The aim is a transverse strain of -0.246 % for LiTaO3 (R3c), within 0.020 %. The strain along [11-20] under uniaxial stress required is searched for with CHGNet 0.3.0 in the chgnet package. No settings other than -1, -0.5, +0.5 and +1 % were considered in the runs.

The first calculation, at +0.5 %, results in -0.118 %. The result is too high, and a crystal that is stretched in one direction usually shrinks across it. The next setting is therefore +1 %, for which -0.235 % is obtained. The target is thus met within the tolerance after two runs.